### Sifting through crystals of two elements for a given maximum atomic spin moment

Among 9 crystals of two elements, the aim is one with a maximum atomic spin moment of 2.01 μB, give or take 0.08 μB. The maximum atomic spin moment is calculated with r2SCAN in Quantum ESPRESSO for one candidate after another. These values rest on structures that had already been relaxed with a different method, PBEsol. The table below lists the density of states near the Fermi level of each candidate, taken from earlier calculations.

| candidate | DOS within 0.2 eV of the Fermi level (states/eV per atom) |
|---|---|
| YCo5 (P6/mmm) | 1.12 |
| FeCo (Cmmm) | 0.45 |
| Ni2Pt (CdI2 type) | 1.26 |
| CoNi3 (C2/m) | 1.10 |
| CuRh (CsCl type) | 0.67 |
| NiPt (R-3m) | 0.94 |
| MnP4 (I4/mmm) | 0.43 |
| BeCo (CsCl type) | 0.86 |
| CoCu (R-3m) | 0.55 |

Among crystals of two elements, a higher density of states near the Fermi level has mostly gone together with a smaller maximum atomic spin moment in earlier results, and that pattern guides the search.

The search starts with NiPt, which gives 0.89 μB. To bring the value up, a crystal with a lower density of states near the Fermi level is chosen: FeCo, at 0.45 states/eV per atom. It gives 2.98 μB. A linear estimate aims at a density of states near the Fermi level of about 0.68 states/eV per atom, and CuRh, at 0.67 states/eV per atom, is the nearest candidate remaining. It gives 1.01 μB. By a linear estimate from the last two results, the target lies near a density of states near the Fermi level of 0.56 states/eV per atom. The closest remaining candidate is CoCu, at 0.55 states/eV per atom, which yields 1.95 μB. This crystal fits, and the search ends here.